For Fe2Ni3Pd3 (Pm), the biaxial strain in the (001) plane was sought at which the maximum lasting d-shell moment equalled 2.56 μB to within 0.01 μB. All runs used PBEsol+DMFT in w2dynamics. The crystal structures had been relaxed with PBEsol beforehand. The DMFT results are for the paramagnetic state at 600 K. Only the settings -1.5, -0.75, 0 and +0.75 % were available for runs.

The first run, at 0 %, gave 2.52 μB. Too low. A further run at -0.75 % was made to establish the direction and returned 2.48 μB. A linear estimate from the last two results put the target at about +0.75 %. The run was made at +0.75 %, the closest setting, and gave 2.56 μB. This was within the tolerance, and the search ended after three runs.